## Dependence of the volume per atom of CdSe (zinc blende) on biaxial strain in the (111) plane

A target volume per atom of 30.337 Å³ for CdSe (zinc blende), within 0.050 Å³, is approached by varying the biaxial strain in the (111) plane, with each run computed using PET-OMat-S in UPET 0.3.1. Runs could be performed at -1.5, -0.75, 0, +0.75 and +1.5 % only.

At -0.75 %, a value of 29.638 Å³ is obtained. 0 % was tried next, because the value so far was too low and stretching a crystal usually gives it more volume. It gave 29.900 Å³. The target is estimated at roughly +1.25 % by a straight line through the last two points. The calculation is performed at the nearest available setting, +1.5 %, giving 30.447 Å³. The results at 0 % and +1.5 % lie on either side of the target, so +0.75 % is chosen next. It yields 30.174 Å³. No setting meets the tolerance. The neighbouring settings +0.75 % and +1.5 % give results either side of the target of 30.337 Å³, but neither lies close enough. The nearer is +1.5 %, with 30.447 Å³, and a straight line between the two results reaches 30.337 Å³ at about +1.20 %.